## Finding the biaxial strain in the (001) plane that gives SiO2 (Fddd) the volume per atom we want

We now use VASP and PBEsol to find out at what biaxial strain in the (001) plane the volume per atom of SiO2 (Fddd) comes to 13.798 Å³, allowing a tolerance of 0.008 Å³. Only the following settings are available for the runs: -0.5, 0, +0.5 and +1 %.

A first run at 0 % returns 13.857 Å³. With the value currently too high, we can use the fact that stretching a crystal usually gives it more volume. This points us to -0.5 %, which gives 13.799 Å³. This lies within the tolerance, so the search is finished after two runs.